## Crystals of space group P-3m1: identification of a crystal with a specified volume per atom

The search covers 12 crystals of space group P-3m1, with the aim of finding a volume per atom of 28.8 Å³ (tolerance 0.5 Å³). Candidates were calculated one after another with r2SCAN+D3(BJ) in VASP.

Known values of the mean atomic mass for the candidates are as follows.

<table>
<tr><th>candidate</th><th>mean atomic mass (u)</th></tr>
<tr><td>ZrSnSe4</td><td>87.64</td></tr>
<tr><td>GeSn3Se4S4</td><td>72.74</td></tr>
<tr><td>TaSnS4</td><td>71.32</td></tr>
<tr><td>HfTiS4</td><td>59.10</td></tr>
<tr><td>Bi2Sb4Te9</td><td>136.89</td></tr>
<tr><td>SnTeSe</td><td>108.43</td></tr>
<tr><td>In4Se3S</td><td>91.03</td></tr>
<tr><td>TiNbS4</td><td>44.84</td></tr>
<tr><td>In2TeSe</td><td>109.05</td></tr>
<tr><td>Mg2Al2Te2S3</td><td>50.44</td></tr>
<tr><td>Mg3P2</td><td>26.97</td></tr>
<tr><td>BaMg2As2</td><td>67.16</td></tr>
</table>

Earlier results for crystals of space group P-3m1 show that those with a higher mean atomic mass mostly have a larger volume per atom. This trend guided the choice of candidates. The first candidate is Mg3P2, with a volume per atom of 18.9 Å³. Since the value falls short of the target, ZrSnSe4 was taken next because of its higher mean atomic mass of 87.64 u. The result is 25.9 Å³. From a straight line through the previous two results, the target corresponds to a mean atomic mass of about 112.77 u. In2TeSe, at 109.05 u, is nearest among those left. Its result is 32.8 Å³. The linear estimate from the last two results is a mean atomic mass of about 96.64 u. The closest remaining candidate is In4Se3S, with 91.03 u, and it yields 28.9 Å³. With this result within the tolerance, the search is complete. It required four runs.